To determine at which biaxial strain in the (0001) plane the strain normal to the plane of Ti5C2N3 (R-3m) comes to 1.727 % (within 0.200 %), we performed a series of GFN1-xTB calculations with tblite. Runs can be carried out only at -2, -1, +1 and +2 %, with no intermediate settings.

The first run, at +2 %, gives -1.595 %.
With the current value too low, the choice of the next setting follows from the fact that a crystal that is stretched in a plane usually gets thinner across it. Accordingly, -1 % is calculated next and yields 0.821 %.
A straight line through the last two runs reaches the target at about -2.1 %. The nearest available setting is -2 %, which gives 1.650 %.
With this result inside the tolerance, the search stops, having taken three runs in total.